Out of 11 crystals that contain tin, which has a band gap of 2.61 eV, within 0.08 eV? I computed candidates one after another with HSE06+D3(BJ) in VASP 6.6.1. Geometries come from an earlier relaxation with PBEsol.

The mean atomic mass is already known for each candidate:

| candidate | mean atomic mass (u) |
|---|---|
| GeSnN2 (Ima2) | 54.8 |
| MgSnO2 (P2_1/m) | 43.8 |
| Si2GeSnO8 (Pmmm) | 31.3 |
| MgSnN2 (P3m1) | 42.8 |
| ZnCu2SnSe2S2 (P1) | 66.7 |
| TlCuSn2P4 (I-4) | 78.7 |
| ZnSnSb2 (I-42d) | 106.9 |
| SnC (zinc blende) | 65.4 |
| Cu2ZnSnS4 (I-4) | 54.9 |
| Li2La2Si2Sn (Cmc2_1) | 66.7 |
| SnPbC2 (P-4m2) | 87.5 |

Among crystals that contain tin, those with a higher mean atomic mass have mostly had a smaller band gap in earlier results. That guides which candidate to try.

1. Starting with ZnSnSb2: 0.58 eV.
2. As the value fell short of the target, ZnCu2SnSe2S2, whose mean atomic mass is lower at 66.7 u, was calculated next and gave 1.02 eV.
3. Too low. A lower mean atomic mass should help, so the next candidate is MgSnO2, with a mean atomic mass of 43.8 u. It gives 2.55 eV.

MgSnO2 does it, with 2.55 eV against the target of 2.61 eV. Total: three runs.